### Finding a given electron affinity among films that contain aluminium

I looked for a crystal among 11 films that contain aluminium with an electron affinity of 3.94 eV within 0.10 eV, calculating one candidate at a time with RPBE in SIESTA. Structure relaxation was done earlier, with PBE.

For each candidate, the band gap is known from previous calculations:

| candidate | crystal structure | film | band gap (eV) |
|---|---|---|---|
| YAlO3(11-20) | R-3c | 10.6 Å | 4.087 |
| Sc2AlN3(001) | I4/mmm | 6.5 Å | 0.800 |
| ScAl3Ga2N6(010) | C2/m | 8.9 Å | 0.294 |
| Al5As4P(100) | Imm2 | 8.0 Å | 1.301 |
| ScAlO3(001) | C2/m | 6.4 Å | 3.889 |
| AlGaS3(100) | C2/m | 7.6 Å | 1.355 |
| AlGa4P5(100) | I-4m2 | 5.8 Å | 0.548 |
| GaAlP2(11-20) | R3m | 7.8 Å | 1.421 |
| AlGaPN(11-20) | P3m1 | 8.9 Å | 0.695 |
| AlAs(11-20) | wurtzite | 8.1 Å | 1.816 |
| Al4GaAs5(100) | Imm2 | 6.1 Å | 0.364 |

The choice of candidates rests on earlier results for films that contain aluminium: those with a larger band gap mostly have a smaller electron affinity. I started with AlGaPN(11-20). Its electron affinity comes out as 4.24 eV. Above the target. Al5As4P(100) has a larger band gap, 1.301 eV, and gives 3.92 eV. So this crystal is the one that was wanted, and no further candidates need to be checked.